Goal: find which of 10 crystals of space group C2/m has a net spin moment per atom of 0.5 μB, within 0.1 μB. The net spin moment per atom is calculated for one candidate at a time with PBE in VASP. Structures were relaxed beforehand with PBEsol.

Known density of states near the Fermi level of the candidates, taken from earlier calculations:

| candidate | DOS within 0.2 eV of the Fermi level (states/eV per atom) |
|---|---|
| CoRhIr2 | 1.13 |
| Sr2RuSnO6 | 0.49 |
| CoNiCu | 0.93 |
| CoCu2 | 0.81 |
| CoNi2Rh | 1.22 |
| Fe4Ni | 1.05 |
| Al2CoRh | 0.75 |
| FeNi | 0.90 |
| RbSrFe4As4 | 0.76 |
| CoPt2Rh | 1.39 |

Earlier results for crystals of space group C2/m show that those with a higher density of states near the Fermi level mostly have a larger net spin moment per atom. This guides the choice.

The first candidate is RbSrFe4As4. Its net spin moment per atom comes out as 0.2 μB. To raise the result, the next crystal has a higher density of states near the Fermi level: CoNiCu, at 0.93 states/eV per atom. Its calculation gives 0.7 μB. A straight line through the last two results puts the target at a density of states near the Fermi level of about 0.86 states/eV per atom. Of those left, FeNi comes nearest (0.90 states/eV per atom) and gives 1.6 μB. The result for FeNi moved away from the target, against the rule of thumb, so the density of states near the Fermi level is not all that counts. The search goes on. Since the value is too high, CoCu2 is tried next for its lower density of states near the Fermi level of 0.81 states/eV per atom. It gives 0.5 μB. The search ends here, with this crystal as the answer.